# Determination of the biaxial strain in the (0001) plane at which AlN (wurtzite) attains a prescribed density

It is asked at which biaxial strain in the (0001) plane the density of AlN (wurtzite) reaches 3.196 g/cm³, within 0.004 g/cm³. The question is answered by calculations with MEAM in LAMMPS. The settings open to calculation are restricted to 0, +1.2, +2.4 and +3.6 %.

A first calculation is made at 0 %, giving 3.260 g/cm³. Because the current result is too high and stretching a crystal usually lowers its density, the search proceeds to +2.4 %. The value found there is 3.197 g/cm³. With this result the target of 3.196 g/cm³ is reached within the tolerance, and the search is ended.